The question is which pressure brings the shortest interatomic distance of AgBr (rock salt) to 2.959 Å, within 0.006 Å. Each run uses PBE in the unnamed plane-wave code. The search is limited to runs at -2, -1, 0, 3, 7, 15, 30, 50, 75 and 100 GPa.

A first calculation at 0 GPa yields 2.920 Å. The current value is too low. As pressure usually brings the atoms closer together, the search steps to -2 GPa and obtains 2.980 Å. On a straight line through the last two points, the target lies at about -1.3 GPa. A run at the nearest setting, -1 GPa, gives 2.948 Å. No setting meets the target of 2.959 Å. It lies between the results of the neighbouring settings -2 GPa and -1 GPa, but neither is within tolerance. The closest is -1 GPa, at 2.948 Å. A straight line between the two results reaches the target at about -1.3 GPa.